This section finds the strain along [001] under uniaxial stress that gives Ge2Bi2O7 (Fd-3m) a density of 8.711 g/cm³, within 0.006 g/cm³. All runs used PET-OMAD-S+D3(BJ) as implemented in UPET 0.3.1. Only -1.2, 0, +1.2 and +2.4 % are available as settings for the runs.

A first calculation at 0 % yields 8.674 g/cm³. The current result is too low. Because stretching a crystal usually lowers its density, the search moved to −1.2 %, which gave 8.714 g/cm³. This is within the tolerance, and the search ends. An interpolation between the runs places exactly 8.711 g/cm³ at about −1.11 %.